Among 13 point defects in crystals that contain nitrogen, I looked for one with a defect formation energy of 5.4 eV within 0.2 eV, calculating the defect formation energy with PET-OMat-S in UPET 0.3.1 for one candidate at a time.

The following table gives the previously calculated outward shift of the neighbours for each candidate.

| candidate | crystal structure | defect | mean outward shift of neighbours (Å) |
|---|---|---|---|
| Ta6CN2 | P312 | N vacancy (site 1 of 2), cell of 26 atoms | 0.00 |
| MgSiN2 | I-42d | Mg vacancy, cell of 31 atoms | 0.14 |
| Hf2Ti3CN4 | R3m | Ti-on-Hf antisite (next to 3 C and 3 N), cell of 40 atoms | -0.04 |
| AlIn5N6 | P3m1 | N vacancy (site 5 of 6), cell of 35 atoms | -0.07 |
| Mg2SiGeN4 | P2_1 | Mg vacancy (site 2 of 2), cell of 31 atoms | 0.13 |
| Ti5SiN8 | I-4 | Ti vacancy (site 1 of 2), cell of 27 atoms | 0.11 |
| AlGaInN3 | P3m1 | N vacancy (next to 3 Al and 1 In), cell of 35 atoms | 0.04 |
| TaRuN | P4/nmm | Ta vacancy, cell of 23 atoms | 0.08 |
| Hf2Ti5N7 | C2/m | N vacancy (site 4 of 4), cell of 27 atoms | 0.08 |
| ScAlInN3 | P3m1 | N vacancy (next to 3 Al and 3 In), cell of 23 atoms | 0.03 |
| ZrHfTi2N4 | Pmmm | N vacancy (next to 2 Hf and 4 Ti), cell of 31 atoms | 0.09 |
| ZrSi2N4 | Pm | N vacancy (site 8 of 8), cell of 27 atoms | -0.01 |
| GaInAsN | R3m | As-on-In antisite, cell of 28 atoms | 0.03 |

I chose candidates using a trend seen in earlier results for point defects in crystals that contain nitrogen: those with a larger outward shift of the neighbours mostly also have a higher defect formation energy.

The first candidate was the Ti-on-Hf antisite in Hf2Ti3CN4, for which I obtained a defect formation energy of 0.1 eV. Since the result is below the target, the next candidate was the N vacancy in ZrHfTi2N4, with a larger outward shift of the neighbours of 0.09 Å. This gave 2.9 eV. The result lies below the target, which calls for a larger outward shift of the neighbours. I took the Mg vacancy in MgSiN2, at 0.14 Å, and its calculation gave 5.5 eV. This crystal is therefore the one I was looking for.